## Going through crystals of space group Cmmm to hit a chosen density

We're looking among 13 crystals of space group Cmmm for one with a density of 6.6 g/cm³, to within 0.3 g/cm³. We work through them one by one, using PBE in VASP.

We already have the mean atomic mass for every candidate, listed below.

\begin{tabular}{lr}
\hline
candidate & mean atomic mass (u) \\
\hline
HfBr & 129 \\
ZrB2 & 38 \\
BaZr2O5 & 50 \\
In4TeS & 103 \\
NbAl2B3 & 30 \\
TmI4 & 135 \\
Al3Cl & 29 \\
Mg3Zn2O & 37 \\
ZrZnN & 57 \\
ScGa5S & 61 \\
Ta5W & 181 \\
Ni3Mo2Si & 66 \\
YAl2N3 & 31 \\
\hline
\end{tabular}

In crystals of space group Cmmm, the trend from earlier results is that the density is mostly higher where the mean atomic mass is higher. We'll let that guide the choice. The first candidate is ZrB2, which gives 4.3 g/cm³. Since the result is below the target, we pick Ni3Mo2Si with its higher mean atomic mass of 66 u. That gives 7.6 g/cm³. The linear estimate from the last two results says mean atomic mass should be about 58 u. We take ZrZnN, with 57 u, the closest left, and get 6.6 g/cm³. So this is the crystal we were looking for.